### SiC (wurtzite): the pressure required for a specified lattice parameter a

To locate the pressure giving a lattice parameter a of 3.0558 Å (within 0.0040 Å) for SiC (wurtzite), a series of PBEsol calculations was run in Quantum ESPRESSO 7.5. The grid of settings comprised 0, 5, 10, 15 and 20 GPa only.

A first calculation was made at 15 GPa and gave 3.0151 Å.

The result was too low. It is known that pressure usually shortens the lattice parameters. The search therefore moved to 5 GPa, and this run gave 3.0536 Å. The result met the target of 3.0558 Å within the tolerance, so no further runs were made.